Task: find which of 12 crystals of space group I-42m had an effective electron mass of 0.50 mₑ, within 0.06 mₑ. The effective electron mass was calculated with r2SCAN in VASP, one candidate at a time. Earlier calculations had given the band gap for every candidate. These values are listed below.

| candidate | band gap (eV) |
|---|---|
| Ti2InAgO6 | 1.476 |
| Li2CdSnS4 | 2.404 |
| Na2SrSiS4 | 3.564 |
| In4As3P | 0.311 |
| AlGaIn2Sb4 | 0.475 |
| LaScGa2O6 | 3.607 |
| Rb3VO8 | 1.472 |
| Ag3AsS4 | 0.778 |
| Mg4Te3Se | 2.866 |
| Mg2AlCuSe4 | 1.956 |
| RbScTi2O6 | 2.319 |
| ZnAu2SiS4 | 0.771 |

Among crystals of space group I-42m, a larger band gap had mostly gone with a larger effective electron mass in earlier results. The search was steered by this.

The first crystal calculated was Mg2AlCuSe4, with a result of 0.18 mₑ.

To bring the value up toward the target, a larger band gap was tried: Li2CdSnS4, at 2.404 eV, which gave 0.27 mₑ.

A straight line through the last two results put the target at a band gap of about 3.549 eV. Of those left, Na2SrSiS4 came nearest (3.564 eV) and gave 0.51 mₑ.

That matched the target of 0.50 mₑ within the tolerance, and the search among crystals stopped here.